The search covers 8 sheets that contain nickel. Electron affinity is calculated successively with PBEsol in GPAW until a value within 0.060 eV of 5.415 eV is found.

Earlier calculations give the following mean nearest-neighbour distance for each candidate.

| candidate | mean nearest-neighbour distance (Å) |
|---|---|
| CoNi2Cl6 | 2.36 |
| NiO2 | 1.86 |
| Zn3NiBr8 | 2.55 |
| NiI2 | 2.69 |
| CdNi2Cl6 | 2.39 |
| MnNi2Cl6 | 2.38 |
| NiBr2 | 2.50 |
| NiPtO4 | 1.91 |

Earlier results for sheets that contain nickel show that those with a larger mean nearest-neighbour distance mostly have a smaller electron affinity. This guides the choice of candidates. For NiI2, the first candidate, the calculation gives 4.881 eV. Since the value is below the target, NiBr2 is chosen for its smaller mean nearest-neighbour distance (2.50 Å). Result: 5.122 eV. Linear estimate from the last two results: mean nearest-neighbour distance ≈ 2.27 Å. Nearest remaining candidate: CoNi2Cl6 (2.36 Å), result 5.914 eV. Fitting a straight line to the last two points gives a mean nearest-neighbour distance of about 2.45 Å. CdNi2Cl6, at 2.39 Å, is the nearest match left. It yields 5.422 eV. This is the crystal being searched for, and the search ends.